### Tuning the density of K2TaNbO6 (R3m) through the biaxial strain in the (0001) plane

Using SIESTA with PW91, we search for the biaxial strain in the (0001) plane at which the density of K2TaNbO6 (R3m) comes to 5.39 g/cm³ within 0.02 g/cm³. Runs can be carried out at 0, +1.5, +3 and +4.5 % but not in between or beyond these settings.

Our first run is at 0 % and gives 5.64 g/cm³. It is well established that stretching a crystal usually lowers its density. With the current value too high, the sensible next choice is +3 %, and it yields 5.39 g/cm³. Since this lies within the tolerance, no further runs are needed.